## Crystals of four elements: search for a given band gap

To find which of 11 crystals of four elements reaches a band gap of 0.442 eV within 0.100 eV, we ran SCAN calculations in GPAW 26.7.0, one candidate at a time. The crystal structures had been relaxed with PBEsol before these calculations.

The candidates and their already known mean atomic masses were as follows.

```json
[
  {"candidate": "Al3Ga3In2N8", "structure": "Pm", "mean atomic mass (u)": 39.5},
  {"candidate": "Li4VInO6", "structure": "Cm", "mean atomic mass (u)": 24.1},
  {"candidate": "Na2CaOF2", "structure": "P4/mmm", "mean atomic mass (u)": 23.3},
  {"candidate": "Si2Ge4SnPb", "structure": "P3m1", "mean atomic mass (u)": 84.1},
  {"candidate": "Sr2FeCoO6", "structure": "Fm-3m", "mean atomic mass (u)": 38.6},
  {"candidate": "YZnAgP2", "structure": "P3m1", "mean atomic mass (u)": 64.8},
  {"candidate": "Ga4Sb2AsP", "structure": "Cm", "mean atomic mass (u)": 78.5},
  {"candidate": "ScAlGaN3", "structure": "P3m1", "mean atomic mass (u)": 30.6},
  {"candidate": "Zr2HfNbSe8", "structure": "Pmm2", "mean atomic mass (u)": 90.5},
  {"candidate": "Sr2HfSnO6", "structure": "I4/m", "mean atomic mass (u)": 56.8},
  {"candidate": "ScGa2InSe6", "structure": "R3", "mean atomic mass (u)": 77.3}
]
```

Among crystals of four elements, a higher mean atomic mass had mostly gone with a smaller band gap in earlier results, and we chose candidates accordingly.

1. The first candidate was Si2Ge4SnPb, and its band gap came out as 0.000 eV.
2. Too low. The next candidate, Ga4Sb2AsP, had a lower mean atomic mass of 78.5 u and came out at 0.397 eV.

It was within the tolerance, so this crystal was the one sought and the search stopped.